We want to find the biaxial strain in the (0001) plane at which Si4Sn (R3m) has a volume per atom of 24.1 Å³, allowing 0.1 Å³ either way. Each run is a calculation with GFN1-xTB in tblite 0.8.0. Runs are available at -2.4, -1.2, 0, +1.2 and +2.4 % and at no other settings.

To begin, we try 0 %. The result is 23.7 Å³. Our current value is too low. Because stretching a crystal usually gives it more volume, the next run uses +1.2 %, and the result is 24.1 Å³. This is within the tolerance of the target, so the search ends here after two runs.